At what biaxial strain in the (001) plane does the mean nearest-neighbour distance of CdGeAs2 (Amm2) come to 2.5100 Å? A result within 0.0005 Å is accepted, and each run is made with SevenNet-0 in SevenNet 0.13.0. It is assumed that runs are possible at -2, -1, 0, +1 and +2 % and at no other settings.

A starting value of 2.5127 Å is obtained at 0 %.

The next setting is fixed by the observation that stretching a crystal usually moves its atoms apart. As the present value is too high, the run is made at −1 %. It gives 2.5103 Å. This value is accepted, as it lies within the tolerance of the target.